This section locates the biaxial strain in its plane at which the calculated ionisation energy of GeTe (single layer) equals 3.593 eV, within 0.040 eV. All runs use PBEsol in Quantum ESPRESSO. The accessible settings are restricted to -3, -1.5, 0, +1.5 and +3 %.

At 0 %, the initial calculation yields 4.069 eV. This is too high, and one run does not show which direction lowers it. A second run at -3 % gives 3.611 eV. This value falls inside the tolerance, which concludes the search.